**Finding the biaxial strain in the (0001) plane that gives Co5Cu3 (R-3m) the maximum lasting d-shell moment I want**

Which biaxial strain in the (0001) plane brings the maximum lasting d-shell moment of Co5Cu3 (R-3m) to 1.143 μB, within 0.005 μB, can be answered with PBEsol+DMFT calculations in w2dynamics 1.1.5 on the bands of Quantum ESPRESSO 7.5, and that is what was done here. Before these calculations, all structures had been relaxed with PBEsol. The calculations assume a paramagnet at 600 K. Keep in mind that the available settings are limited to 0, +0.75, +1.5 and +2.25 %.

The search begins at +0.75 %, which gives 1.077 μB. The result lies below the target, and a second run at +2.25 % is needed to see which way the value moves. It comes out at 1.141 μB. That meets the target within the tolerance, so we can stop here.